At which pressure would the volume per atom of GaIn3As4 (Amm2) come to 27.06 Å³, within 0.20 Å³? We answered this with PBE runs in GPAW. Runs were possible only at 0, 2, 4, 6 and 8 GPa.

The search began at 0 GPa, with a result of 28.03 Å³. The value was too high. Since pressure lowers the volume per atom, the next run used 4 GPa, which gave 26.24 Å³. From a straight line through the last two points, the target lay at about 2.2 GPa. The run at 2 GPa, the nearest setting, gave 27.06 Å³. This met the target of 27.06 Å³ within the tolerance after three runs in total.